### Tuning the band gap of MgO (rock salt) through the isotropic strain

Which isotropic strain gives MgO (rock salt) a band gap of 5.86 eV? A result within 0.05 eV counts as a hit. Runs are made with r2SCAN in the unnamed plane-wave code. Settings in between cannot be run. The allowed settings are -3, -2.5, -2, -1.5, -1, -0.5 and 0 %.

We start at 0 %. The result is 5.68 eV.
The first run was made at an extreme setting. Its result was too low. That leaves only the settings on one side. The next choice is −1 %, which gives 6.00 eV.
A linear estimate from the last two runs points to about −0.56 %. We take the nearest setting, −0.5 %. The result is 5.84 eV.
This value is close enough to the target. No further runs are needed.